Which of 13 crystals of space group I-42m that contain oxygen has a band gap of 1.39 eV, within 0.10 eV? To answer this, I calculated the band gap of one candidate after another with PBE in CP2K 2026.2. For reference, the candidates and their formation energy, known from earlier calculations, are:

| candidate | formation energy (eV/atom) |
|---|---|
| La2CrO6 | -2.7539 |
| LaYAl2O6 | -3.2404 |
| ZrTi3O8 | -3.0454 |
| SrCaTa2O6 | -2.8847 |
| K3NbO8 | -1.4063 |
| Rb3NbO8 | -1.3941 |
| LiAg2AsO4 | -0.9164 |
| Cs3NbO8 | -1.3968 |
| InAg2AsO4 | -0.6850 |
| LaLuAl2O6 | -3.2011 |
| Ag2AuAsO4 | -0.3597 |
| Zr2HfSnO8 | -2.9390 |
| Na3NbO8 | -1.3286 |

To choose among the candidates, I relied on earlier results for crystals of space group I-42m that contain oxygen: in these, the band gap is mostly smaller where the formation energy is higher. The band gap of Zr2HfSnO8, the first candidate, is 3.57 eV. Because this is too high, I picked Na3NbO8 next, with a higher formation energy (-1.3286 eV/atom). The calculation yields 2.74 eV. The value is above the target. Moving to a higher formation energy, I calculated InAg2AsO4, whose formation energy is -0.6850 eV/atom, and found 1.46 eV. That is within the tolerance of the target, and I stopped the search at this crystal.